In6Se7 (P2_1/m): biaxial strain in the (001) plane needed for a given volume per atom

In6Se7 (P2_1/m), volume per atom. Want 25.704 Å³, within 0.030 Å³. Will scan biaxial strain in the (001) plane. PBEsol calculations in VASP. Settings are limited to 0, +0.8, +1.6 and +2.4 %. Other values cannot be run.

Started at +2.4 %. Result: 25.896 Å³. So far the value is too high. We know that stretching a crystal usually gives it more volume. That points to +0.8 %, which gives 25.493 Å³. By a straight line through the last two points, the target lies at about +1.64 %. The run at +1.6 %, the closest setting available, gives 25.691 Å³. This meets the target of 25.704 Å³. Done after three runs.

All runs so far, in the order they were made:

```
strain (%)  volume per atom (Å³)
2.4                       25.896
0.8                       25.493
1.6                       25.691
```